Using the unnamed code with PBE, several runs were made to find the pressure at which Cr2MoCN2 (Amm2) has a lattice parameter a of 2.6725 Å, allowing a difference of 0.0006 Å. No settings other than 0, 2, 4 and 6 GPa can be used in the calculations.

At 0 GPa, the first calculation gives 2.6846 Å.

At this stage the value is too high. Since pressure usually shortens the lattice parameters, the search moved to 4 GPa, and the calculation there gave 2.6765 Å.

The last two results suggest, using a straight line, that the target lies at about 6.0 GPa. The run at 6 GPa, the nearest available setting, gives 2.6726 Å.

Since this lies within the tolerance, no further runs are needed.